**Selecting from crystals with the half-Heusler structure by minimum direct gap**

Our task is to find, among 10 crystals with the half-Heusler structure, a crystal with a minimum direct gap of 3.386 eV, within 0.100 eV. Each candidate is calculated in turn with LAK, using VASP 6.6.1. The table below gives the volume per atom of every candidate, taken from earlier calculations.

```
candidate  volume per atom (Å³)
TaRuBi                   21.360
TaRuAs                   17.962
LiGaSi                   17.213
TaRuSb                   20.087
LiMgN                    10.142
SrHF                     16.569
LiInSi                   20.851
ZrAlAu                   21.317
TiNiSi                   14.610
LiAlSi                   17.266
```

Among crystals with the half-Heusler structure, a larger volume per atom has mostly gone together with a smaller minimum direct gap in earlier results. We use this trend to decide which candidate to try next. Our first choice is LiGaSi, for which we obtain 1.633 eV. To raise the result, a candidate with a smaller volume per atom is selected: TiNiSi (14.610 Å³), giving 1.715 eV. As the last result is too low, we pick LiMgN, whose volume per atom of 10.142 Å³ is smaller, and find 3.417 eV. For LiMgN we obtain 3.417 eV, which meets the target of 3.386 eV, and we stop after three runs.